The task is to find, among 10 crystals that contain hafnium, one whose effective electron mass equals 0.40 mₑ within 0.02 mₑ. Each candidate is calculated in turn with CP2K at the PBE level.

Earlier calculations have given the band gap for every candidate. These values are collected below.

```
candidate              band gap (eV)
HfCd2SiO6 (Cm)                   1.9
Hf3SiO8 (C2/m)                   2.8
ZrHfSn2O8 (P-1)                  2.2
Sr7CaHf8O24 (Pm-3m)              3.7
HfSi2Ge2Sn3O16 (Pmm2)            1.2
Zr2HfO6 (C2)                     4.6
Ca2HfPbO6 (I4/m)                 2.1
Zr2HfSiO8 (I-4)                  4.0
ZrHf2GeO8 (Amm2)                 2.4
ZrHf3Se8 (P-42m)                 0.4
```

Earlier results for crystals that contain hafnium show that a larger band gap mostly goes with a larger effective electron mass. This is used to guide the choice of candidates. The first candidate is HfCd2SiO6, and its effective electron mass comes out as 0.31 mₑ. As the value lies below the target, Ca2HfPbO6 is selected, having a larger band gap of 2.1 eV. It gives 0.41 mₑ. Accordingly, Ca2HfPbO6 is the crystal sought, its value of 0.41 mₑ meeting the target of 0.40 mₑ.